A screen of crystals of two elements by effective electron mass

The target is an effective electron mass of 0.502 mₑ, within 0.010 mₑ. There are 9 crystals of two elements to choose from. Candidates are calculated one by one, using PBE+D3(BJ) in GPAW. These calculations used fixed structures. They had been relaxed earlier with PBE. The band gap of every candidate is known from earlier calculations. Here they are.

| candidate | structure | band gap (eV) |
|---|---|---|
| SiO2 | P3_121 | 5.71 |
| NaS | P-62m | 0.85 |
| AlSb | wurtzite | 0.99 |
| AlAs | wurtzite | 1.71 |
| CdSb2 | Pna2_1 | 0.56 |
| CdP2 | Pna2_1 | 1.42 |
| GeO2 | P3_121 | 3.25 |
| Ga2O3 | R-3c | 2.36 |
| SiO2 | P3_221 | 5.78 |

Earlier results for crystals of two elements show a trend. Those with a larger band gap mostly have a larger effective electron mass. This guides the choice. The search begins with AlSb. The effective electron mass is 0.151 mₑ. The result is below the target. A crystal with a larger band gap is needed. SiO2 (P3_121) has a band gap of 5.71 eV, and it gives 0.507 mₑ. The result for SiO2 (P3_121) is 0.507 mₑ. That is within the tolerance. The search ends after two runs.